### Search among crystals of space group Cm that contain sulfur for a given band gap

Among 10 crystals of space group Cm that contain sulfur, the workflow seeks one with a band gap within 0.07 eV of 1.02 eV, calculating the band gap with LAK in VASP 6.6.1 for one candidate at a time. All calculations use structures relaxed earlier with r2SCAN. Candidates and their known mean atomic mass:

```
candidate     mean atomic mass (u)
Bi2Sb2Te4SeS                128.29
PbSb2S3O3                    66.10
Al2Se2S                      48.79
Sn2Sb2Te3S2                 103.10
ScAl2InS6                    40.61
GeBi2Te2S2                  115.70
In2Se2S                      83.93
Cd4TeSe2S                    95.91
Ga2Se2S                      65.89
Cd5PbSe3S3                   91.86
```

In earlier results on crystals of space group Cm that contain sulfur, mean atomic masses and band gaps mostly move in opposite directions, a higher mean atomic mass going with a smaller band gap. The search relies on this.

The search starts with Cd5PbSe3S3, whose band gap comes out as 1.47 eV. The result lies above the target, so the search moves to a higher mean atomic mass. Sn2Sb2Te3S2, at 103.10 u, gives 0.19 eV. From a straight line through the last two runs, the target lies near a mean atomic mass of 95.81 u. Cd4TeSe2S (95.91 u) is nearest among the rest and gives 1.02 eV. This is the crystal being looked for. The search ends after three runs.